Our question concerns FeNiGe (P6_3/mmc): what biaxial strain in the (11-20) plane brings its density to 8.314 g/cm³, give or take 0.010 g/cm³? To find out, we run MACE-MPA-0 calculations in MACE 0.3.16. For this task, the runs have been set up at 0, +0.8, +1.6 and +2.4 % and at no other settings.

We begin with a run at +0.8 %, which gives 8.387 g/cm³. Our current result is too high, and we know that stretching a crystal usually lowers its density. This tells us which side of the range to search, and the next run, with +2.4 %, gives 8.241 g/cm³. A linear estimate from the last two runs puts the target at roughly +1.60 %. The nearest setting available is +1.6 %, which gives 8.313 g/cm³. This meets the target of 8.314 g/cm³ within the tolerance, and the search is complete.